**Finding the right biaxial strain in the (111) plane for a chosen volume per atom in Ge7C (P-43m)**

The question here is which biaxial strain in the (111) plane brings the volume per atom of Ge7C (P-43m) to 20.306 Å³, within 0.050 Å³. We answer it with PBEsol calculations in GPAW. The possible settings are -1.6, -0.8, 0, +0.8 and +1.6 %. Runs at other values are not an option.

The search opens at 0 %, with a result of 19.820 Å³. Physics gives a clear hint here, since stretching a crystal usually gives it more volume. As the value so far is too low, the next step is +1.6 %, which yields 20.300 Å³. With this result inside the tolerance, the search is complete after two runs.